### Search for a target ionisation energy among films that contain oxygen

Which of 12 films that contain oxygen has an ionisation energy of 5.65 eV, within 0.10 eV? The ionisation energy is calculated for one candidate at a time with HSE06 in VASP. Structures had previously been relaxed with PBEsol.

From earlier calculations, the candidates have the following band gaps.

```json
[
  {"candidate": "MgSnO3(11-20)", "crystal structure": "R-3", "film": "5.3 Å", "band gap (eV)": 3.57},
  {"candidate": "Ge3S2O4(101)", "crystal structure": "–", "film": "7 Å, S at the surface", "band gap (eV)": 2.07},
  {"candidate": "YVO4(110)", "crystal structure": "I4_1/amd", "film": "5.0 Å", "band gap (eV)": 4.70},
  {"candidate": "BaNiO3(11-20)", "crystal structure": "P6_3mc", "film": "11.2 Å", "band gap (eV)": 2.67},
  {"candidate": "HfTiO4(100)", "crystal structure": "Pmn2_1", "film": "7.8 Å", "band gap (eV)": 5.54},
  {"candidate": "ZrO2(100)", "crystal structure": "P4_2/nmc", "film": "5.4 Å", "band gap (eV)": 4.03},
  {"candidate": "Th5Si5S4O16(110)", "crystal structure": "–", "film": "13 Å, S at the surface", "band gap (eV)": 3.28},
  {"candidate": "CdBiBrO2(010)", "crystal structure": "P2_1/m", "film": "8.4 Å", "band gap (eV)": 4.01},
  {"candidate": "KTi2AlO6(110)", "crystal structure": "Amm2", "film": "4.3 Å", "band gap (eV)": 4.86},
  {"candidate": "ZrTiO4(100)", "crystal structure": "C2/m", "film": "10.1 Å", "band gap (eV)": 3.46},
  {"candidate": "Ag2O(111)", "crystal structure": "Pn-3m", "film": "10.9 Å", "band gap (eV)": 1.50},
  {"candidate": "Zn2SO(110)", "crystal structure": "P4/mmm", "film": "9.5 Å", "band gap (eV)": 1.92}
]
```

Candidates are selected according to a trend among films that contain oxygen: earlier results show that a larger band gap mostly goes with a higher ionisation energy.

For KTi2AlO6(110), the first candidate, the ionisation energy comes out as 7.39 eV.

To lower the result, BaNiO3(11-20), with a smaller band gap of 2.67 eV, is calculated next: 6.41 eV.

Too high, so the search turns to a smaller band gap, choosing Ag2O(111) (1.50 eV), which gives 5.73 eV.

It is thus the crystal sought, found after three runs.